## Setting the minimum direct gap of In2Ge2O7 (Fd-3m) by pressure

The aim is the pressure at which the minimum direct gap of In2Ge2O7 (Fd-3m) comes to 1.336 eV, within 0.010 eV. The runs use revPBE+D3(BJ) in CP2K 2026.2. Calculations are available only at 0, 1.5, 3 and 4.5 GPa.

The first run, at 0 GPa, gives 1.259 eV. Starting from an end of the range gave a value that was too low. All remaining settings lie on one side, and 3 GPa is next. The result is 1.399 eV. By a linear estimate the target lies at about 1.7 GPa. The run at 1.5 GPa, the nearest setting, gives 1.330 eV. This matches the target within the tolerance. The search ends here, after three runs.